The aim is to identify the biaxial strain in the (0001) plane for which TaN (WC type) exhibits a density of 14.82 g/cm³ within 0.01 g/cm³. The calculations employ CHGNet 0.3.0 as implemented in the chgnet package. The set of settings at which runs were possible comprises -0.5, 0, +0.5 and +1 % and no others.

The first run, at +1 %, gives 14.67 g/cm³. The value obtained so far is too low. Since stretching a crystal usually lowers its density, the next run used +0.5 %, which gave 14.76 g/cm³.

A linear estimate based on the last two runs places the target near +0.17 %. The closest available setting is 0 %, which yields 14.83 g/cm³. The value thus meets the target of 14.82 g/cm³ within the stated tolerance, and the search ends here after three runs.

All runs described above are collected in the table below, in chronological order.

```
strain (%)  density (g/cm³)
1                     14.67
0.5                   14.76
0                     14.83
```